**Finding the biaxial strain in the (0001) plane that gives ZnGaPS (R3m) the band gap we want**

I searched for the biaxial strain in the (0001) plane at which the band gap of ZnGaPS (R3m) is 1.627 eV, give or take 0.008 eV, using LDA in GPAW 26.7.0. Keep in mind that the calculations can only be done at -1.5, -1, -0.5 and 0 %.

Starting at 0 %, the calculation gave 1.718 eV. After the first result came back too high at an end of the range, the search could only go one way. -0.5 % was next in line and returned 1.688 eV.

The last two runs, joined by a straight line, point to roughly -1.52 %. I used -1.5 %, the closest available, and it gave 1.557 eV. A straight line through the last two runs reaches the target at about -0.97 %. The nearest setting available is -1 %, which gave 1.625 eV. This lands close enough to the target of 1.627 eV, and the search ended after four runs.